Which of 12 crystals of space group P4/mmm has a Debye temperature of 286.7 K, within 10.0 K, was determined by calculating the Debye temperature of the candidates one by one with HSE06 in the unnamed code. The following table gives the known mean atomic mass for each candidate.

```json
[
  {"candidate": "InAuPd2", "mean atomic mass (u)": 131},
  {"candidate": "La2CuAu", "mean atomic mass (u)": 135},
  {"candidate": "TiAlPt2", "mean atomic mass (u)": 116},
  {"candidate": "Al4Ni3Rh", "mean atomic mass (u)": 48},
  {"candidate": "In2Co", "mean atomic mass (u)": 96},
  {"candidate": "Ti3TaCu2", "mean atomic mass (u)": 75},
  {"candidate": "In2Ni", "mean atomic mass (u)": 96},
  {"candidate": "InMo3", "mean atomic mass (u)": 101},
  {"candidate": "AlCu2Mo", "mean atomic mass (u)": 63},
  {"candidate": "La2CuPd", "mean atomic mass (u)": 112},
  {"candidate": "TiNbAl2", "mean atomic mass (u)": 49},
  {"candidate": "TiAl5Cu", "mean atomic mass (u)": 35}
]
```

For crystals of space group P4/mmm, earlier results indicate that the Debye temperature is mostly lower when the mean atomic mass is higher. This relation was applied in selecting the candidates.

The calculation for InMo3, chosen as the first candidate, yielded 387.9 K.

As the value was too high, InAuPd2 was taken next because of its higher mean atomic mass of 131 u. A value of 270.6 K was obtained.

As the value was too low, TiAlPt2 was taken next because of its lower mean atomic mass of 116 u. A value of 352.9 K was obtained.

The search did not yield the wanted crystal. According to the rule followed and the results collected, its mean atomic mass should lie between 116 u and 131 u. No candidate that remains untried has a mean atomic mass in this interval. The closest result was obtained for InAuPd2, for which 270.6 K was computed.